We look for the biaxial strain in the (100) plane at which Ga2In2Te3Se (Fmm2) has a volume per atom of 31.72 Å³, within 0.20 Å³, using r2SCAN in VASP 6.6.1. We can run the calculations at -3, -1.5, 0, +1.5 and +3 %, and at no other settings.

The first run, at 0 %, gives 30.18 Å³.

Our value is too low. It is known that stretching a crystal usually gives it more volume. Following that, we try +3 % and obtain 31.71 Å³. This meets the target of 31.72 Å³ within the tolerance, so no further runs are needed. In total the search took two runs.